At what thickness of a film with (110) faces does the minimum direct gap of SiS2 (I-42d) come to 2.447 eV, within 0.006 eV? The runs below, done with PBE in ABINIT, answer this. The relaxation of the structures was done separately, with PBEsol, before these calculations. I should say that runs are possible at 7.6, 9.5, 11.4 and 13.3 Å and at nothing in between.

The first run, at 13.3 Å, gave 2.476 eV. Next comes 9.5 Å, with a result of 2.435 eV. The reason for this choice is that the first run, at an end of the available settings, gave a value that was too high, which leaves only one side open. Since the target falls between the results at 9.5 Å and 13.3 Å, I tried 11.4 Å, which lies between them. The result was 2.450 eV. With 2.450 eV at 11.4 Å, the target is met. In all, this took three runs.